## The biaxial strain in the (10-10) plane that gives Zr2GaFe3 (P6_3/mmc) a chosen maximum atomic spin moment

The task is to find a biaxial strain in the (10-10) plane for Zr2GaFe3 (P6_3/mmc). At that biaxial strain in the (10-10) plane, the maximum atomic spin moment should be 1.62 μB, within 0.01 μB. Calculations with PBEsol in VASP answer this. The settings at which a calculation may be performed are restricted to 0, +0.8, +1.6 and +2.4 %.

The search begins at 0 %. There the value is 1.48 μB. The first value was too low. It came from a setting at the end of the range. Every other setting lies on the same side. We try +0.8 % and get 1.53 μB.

A linear estimate puts the target near +2.24 %. The nearest setting available is +2.4 %. There the result is 1.62 μB. The target is 1.62 μB, and this is within the tolerance. We stop here.